## Finding the right biaxial strain in the (0001) plane for a chosen density in Ga2InN3 (P3m1)

The goal is a density of 6.61 g/cm³ for Ga2InN3 (P3m1), give or take 0.02 g/cm³. The question is what biaxial strain in the (0001) plane gets there. We use PBEsol calculations in VASP to find out. Runs were possible at a fixed set of settings only. These were -2, -1, 0, +1 and +2 %.

We start at 0 %. The result is 6.46 g/cm³. It is known that stretching a crystal usually lowers its density. With the value too low, the search turns to -1 %. The result there is 6.55 g/cm³. Fitting a straight line to the last two runs gives about -1.7 %. So the next run is at -2 %. It gives 6.65 g/cm³. Between -2 % and -1 % there are no other settings to try. Their results fall on either side of 6.61 g/cm³, but neither is close enough. The nearer one is -2 %, which gives 6.65 g/cm³. A straight line between the two results crosses the target at about -1.6 %.